**The lattice parameter a of LiF (rock salt) as a function of share of Li replaced by Na: locating a target value**

Using PBEsol in VASP, we search for the share of Li replaced by Na at which the lattice parameter a of LiF (rock salt) equals 4.631 Å, give or take 0.030 Å. Since calculations could be done at 0, 25, 75 and 100 % only, the question must be answered among these values.

The first run, at 0 %, gives 4.003 Å. The first run used a setting at the end of the available range, and its result was too low. Only settings on one side therefore remain, and the next to try is 25 %, which gives 4.221 Å.

A linear estimate based on the last two results gives about 72 %. The closest setting available is 75 %, and there the result is 4.516 Å. Fitting a straight line to the last two runs puts the target at about 94 %. We take 100 %, as close as we can get, and find 4.628 Å. This lies within the tolerance, so 4.631 Å counts as reached after four runs in total.